Target: a density of 10.12 g/cm³ ± 0.02 g/cm³ for CuAuSn2 (P3m1). Setting varied: biaxial strain in the (0001) plane. Method: r2SCAN in GPAW 26.7.0. Runs are available only at -3.6, -2.4, -1.2 and 0 %.

We begin at 0 % and obtain 9.95 g/cm³. The result so far is too low. Since stretching a crystal usually lowers its density, the next run uses -2.4 %, which gives 10.26 g/cm³. A straight line through the last two runs reaches the target at about -1.3 %. The nearest available setting, -1.2 %, gives 10.11 g/cm³. The value falls inside the tolerance, and the search ends here.